Finding the thickness of a film with (001) faces at which TiNiSi (Pnma) reaches a given mean nearest-neighbour distance

Exercise: at which thickness of a film with (001) faces does the mean nearest-neighbour distance of TiNiSi (Pnma) reach 2.3726 Å, within 0.0003 Å? We answer this with PBEsol calculations in Quantum ESPRESSO. Consider only 3.5, 7, 10.4 and 13.9 Å, since runs at any other setting are not possible here.

The first run, at 3.5 Å, gives 2.3191 Å. The first value is too low, and it was obtained at an end of the range. Only one direction is left. Setting 7 Å gives 2.3701 Å. The value moved toward the target but did not reach it, so we continue to 13.9 Å. The result is 2.3734 Å. The results at 7 Å and 13.9 Å bracket the target. A run at 10.4 Å follows and gives 2.3726 Å. This lies within the tolerance, and the search ends.